## Which of the crystals that contain hafnium has the wanted formation energy

The search covers 16 crystals that contain hafnium for a formation energy of -2.608 eV/atom, within 0.100 eV/atom. Each candidate is run separately with PBE in Quantum ESPRESSO. The mean nearest-neighbour distance of every candidate is known from earlier calculations and listed below.

```
candidate	mean nearest-neighbour distance (Å)
HfNbV4 (R-3m)	2.67
Zr2HfTiO8 (C222)	2.02
HfTiNb2O8 (Cmm2)	2.03
ZrHf3O8 (I-42m)	2.07
Hf6BiSb (P-6m2)	3.09
Hf2AlCu (P3m1)	2.75
HfMo3O8 (Immm)	2.03
ZrHfNb2O8 (P2/m)	2.17
Hf3Ti (Imm2)	3.05
KHf2BiO6 (P4/mmm)	2.22
Hf2SiGeO8 (I-4)	1.79
Hf2Ti3Mo3N8 (Pm)	2.11
HfTiO2 (P-6)	2.10
Hf2Pb2P3Cl3 (P-6m2)	2.72
ZrHfSi2O8 (I-4m2)	1.72
Sr2ZrHfO6 (P4/mbm)	2.20
```

Earlier results for crystals that contain hafnium show that a larger mean nearest-neighbour distance mostly goes with a higher formation energy, which guides the choice.

First up is Hf2Ti3Mo3N8, at -1.155 eV/atom. The result is too high. Next comes ZrHfSi2O8, whose mean nearest-neighbour distance is smaller (1.72 Å). It gives -3.127 eV/atom. From the last two results, a straight line points to a mean nearest-neighbour distance near 1.82 Å. Hf2SiGeO8 is nearest among those left, with 1.79 Å, and gives -2.802 eV/atom. To go up, the next choice is Zr2HfTiO8, whose mean nearest-neighbour distance of 2.02 Å is larger. It gives -3.321 eV/atom. Zr2HfTiO8 breaks the rule of thumb and moves away from the target. Since mean nearest-neighbour distance is not all that counts, the search goes on. Since the result falls short of the target, the next candidate is chosen with a larger mean nearest-neighbour distance. This is HfTiO2, with a mean nearest-neighbour distance of 2.10 Å, and its calculation yields -2.544 eV/atom. The result meets the target of -2.608 eV/atom, which ends the search with this crystal.